### Which of the crystals of space group Cmmm has the wanted volume per atom

The task is to find, among 11 crystals of space group Cmmm, one with a volume per atom of 15.2 Å³, to within 0.2 Å³. Each candidate is calculated separately with LDA in SIESTA 5.4.2. The mean atomic mass of each candidate is already known and is listed in the table below.

```
candidate   mean atomic mass (u)
Ti4CN3                     30.69
AlW                       105.41
AgW                       145.86
TiGeO4                     30.75
AuPt3                     195.55
YIn3N4                     61.17
TiNb3Ru4                   91.36
HfGeO4                     52.52
WMo                       139.90
VInO4                      38.29
HfNbCo4Si4                 61.95
```

To choose among the candidates, we use what earlier results for crystals of space group Cmmm show: a higher mean atomic mass mostly comes with a larger volume per atom.

1. The first candidate is VInO4, with a volume per atom of 11.0 Å³.
2. The value is too low. A higher mean atomic mass should help, so WMo (139.90 u) is next. Its result is 15.3 Å³.

That is within the tolerance of the target, and this crystal is the one we wanted.